### Finding the biaxial strain in the (100) plane that gives CdCu2SiTe4 (I-42m) a target volume per atom

The target here is a volume per atom of 27.08 Å³ for CdCu2SiTe4 (I-42m), accepted within 0.06 Å³. Runs at different values of the biaxial strain in the (100) plane are calculated with HSE06 in VASP until one meets it. Only the settings -4.5, -3, -1.5 and 0 % can be computed.

The first run, at 0 %, gives 28.36 Å³. So far the value is too high. It is known that stretching a crystal usually gives it more volume, and this points to -1.5 % as the next setting. The run there returns 27.88 Å³. From the last two runs, a linear estimate puts the target at about -4.0 %. The run is made at -4.5 %, the nearest available setting, and gives 27.11 Å³. The search is complete after three runs, because this value is within the tolerance.